Biaxial strain in the (010) plane as a means of adjusting the volume per atom of WMo3S8 (Pmm2)

We sought the biaxial strain in the (010) plane at which the volume per atom of WMo3S8 (Pmm2) reaches 17.60 Å³, within 0.03 Å³, using PET-MAD-S 1.6+D3(BJ) calculations in UPET 0.3.1. Calculations are available only at -0.75, 0, +0.75 and +1.5 %.

The initial run at +1.5 % resulted in 18.30 Å³. So far the result is too high. It is known that stretching a crystal usually gives it more volume. The search therefore moves to 0 %. There the value is 17.87 Å³. A straight line through the last two runs reaches the target at about -0.94 %. The nearest available setting is -0.75 %, which gave 17.62 Å³. This lies within the tolerance of the target value. No further runs are needed.

The runs described in this section are listed below in the order of execution.

| strain (%) | volume per atom (Å³) |
|---|---|
| 1.5 | 18.30 |
| 0 | 17.87 |
| -0.75 | 17.62 |